We search 11 crystals with the zinc-blende structure for a lattice parameter a of 6.052 Å, allowing a tolerance of 0.100 Å. Each candidate is treated individually with VASP at the r2SCAN level.

For every candidate, the mean atomic mass is available beforehand and is summarized in the table.

<table>
<tr><th>candidate</th><th>mean atomic mass (u)</th></tr>
<tr><td>AlP</td><td>28.98</td></tr>
<tr><td>SiSn</td><td>73.40</td></tr>
<tr><td>BSb</td><td>66.28</td></tr>
<tr><td>ZrN</td><td>52.62</td></tr>
<tr><td>SiGe</td><td>50.36</td></tr>
<tr><td>BiTe</td><td>168.29</td></tr>
<tr><td>GdS</td><td>94.66</td></tr>
<tr><td>MnN</td><td>34.47</td></tr>
<tr><td>MgS</td><td>28.18</td></tr>
<tr><td>CsSb</td><td>127.34</td></tr>
<tr><td>GeC</td><td>42.32</td></tr>
</table>

For crystals with the zinc-blende structure, prior data suggest that the mean atomic mass and the lattice parameter a rise together: a higher mean atomic mass mostly coincides with a larger lattice parameter a. This relation is used to guide the search.

The first candidate is GeC, with a calculated lattice parameter a of 4.571 Å. This result is too low, so a crystal with a higher mean atomic mass is chosen next: GdS, with a mean atomic mass of 94.66 u. It gives 6.202 Å. Drawing a straight line through the last two points, the target corresponds to a mean atomic mass near 89.85 u. Of those left, SiSn is closest at 73.40 u, and its result is 6.015 Å. Its result meets the target of 6.052 Å, so this is the crystal that was looked for.